The question here is which biaxial strain in the (111) plane sets the band gap of ZnS (zinc blende) to 3.806 eV, within 0.003 eV, and we answer it with mBJ calculations in VASP 6.6.1. A relaxation with PBEsol provides the crystal structures used here. The available settings are -1, -0.5, 0, +0.5 and +1 %, and no others.

A first calculation at 0 % gives 3.797 eV. The value is too low. With only one run we cannot tell the direction, so we try -0.5 % as well and obtain 3.804 eV. With this value inside the tolerance, no further run is needed.